### Identifying which of the crystals of space group P6_3/mmc meets a set longitudinal speed of sound

Calculations with PBE in GPAW were run on one candidate at a time to find which of 12 crystals of space group P6_3/mmc had a longitudinal speed of sound of 4.262 km/s, within 0.100 km/s.

Earlier calculations had already given mean nearest-neighbour distance for every candidate. These values are listed below.

<table>
<tr><th>candidate</th><th>mean nearest-neighbour distance (Å)</th></tr>
<tr><td>TiAs</td><td>2.57</td></tr>
<tr><td>BaAgBi</td><td>3.18</td></tr>
<tr><td>Hf2SN2</td><td>2.26</td></tr>
<tr><td>Nb2BP</td><td>2.36</td></tr>
<tr><td>BaAuBi</td><td>3.16</td></tr>
<tr><td>NaCuAs</td><td>2.64</td></tr>
<tr><td>Na3P</td><td>2.89</td></tr>
<tr><td>Li3Bi</td><td>2.77</td></tr>
<tr><td>K3Bi</td><td>3.62</td></tr>
<tr><td>K3As</td><td>3.39</td></tr>
<tr><td>NaBeAs</td><td>2.53</td></tr>
<tr><td>BaAl2P2</td><td>2.63</td></tr>
</table>

Candidates were picked using a trend seen in earlier results for crystals of space group P6_3/mmc, where those with a larger mean nearest-neighbour distance mostly showed a lower longitudinal speed of sound. TiAs was calculated first and gave 6.081 km/s. Being too high, the value called for a crystal with a larger mean nearest-neighbour distance. BaAuBi, at 3.16 Å, was chosen and gave 2.753 km/s. A straight line through the last two results gave about 2.89 Å for the mean nearest-neighbour distance at the target. The candidate left closest to this was Na3P, at 2.89 Å, and it gave 5.007 km/s. Outcome of the search: no match. Following the results and the rule used to choose candidates, the mean nearest-neighbour distance of the wanted crystal was expected to lie between 2.89 Å and 3.16 Å. No untried candidate was in that window. The closest value, 5.007 km/s, came from Na3P.